For MgO (rock salt), we vary the biaxial strain in the (110) plane and calculate the band gap with GLLB-SC in GPAW 26.7.0 until it meets 8.345 eV, within 0.020 eV. Before these calculations, we relax all crystal structures with PBEsol. The search is limited to the settings -0.8, 0, +0.8 and +1.6 %.

We start at 0 % and obtain 8.276 eV. The first result falls short of the target, but one point does not fix the direction. A run at +1.6 % gives 7.881 eV. Since the last step led away from the target, the next run goes to the opposite side, at -0.8 %, and returns 8.354 eV. The target of 8.345 eV is met within the tolerance, so no further run is needed.